### Finding the biaxial strain in the (100) plane at which SiGeN2O (Cm) has the required effective hole mass

The aim is to find the biaxial strain in the (100) plane at which the effective hole mass of SiGeN2O (Cm) comes to 1.803 mₑ, within 0.006 mₑ, using r2SCAN calculations in VASP. Calculations can be carried out only at the following settings: -2.25, -1.5, -0.75 and 0 %.

The search starts at 0 %, which gives 1.774 mₑ.

Because the opening run used the extreme setting and fell short of the target, the remaining options all lie on one side of it. Next in line is −0.75 %, with a result of 1.805 mₑ.

Here the result falls within the tolerance, which concludes the search.

Between the runs, interpolation puts the point of exactly 1.803 mₑ at about −0.702 %.